Search over the pressure for a target band gap of SrBi2O6 (P-31m)

This search looked for the pressure that gave SrBi2O6 (P-31m) a band gap of 3.562 eV, within 0.010 eV. The band gap was calculated with PBE0, using VASP. All crystals had first been relaxed with r2SCAN, and these structures were then used for the calculations. Because runs were possible at 0, 3, 6, 9 and 12 GPa only, the search was restricted to this set of settings.

The first setting tried was 0 GPa, and the result was 3.478 eV. The value from the first run was too low, and that run had been made at one end of the range of settings. This left only settings on one side, and of these 3 GPa was run next, giving 3.563 eV. Since this lay within the tolerance, no further runs were needed, and two runs had been made in total. Interpolating between the runs, exactly 3.562 eV would have been reached at about 2.96 GPa.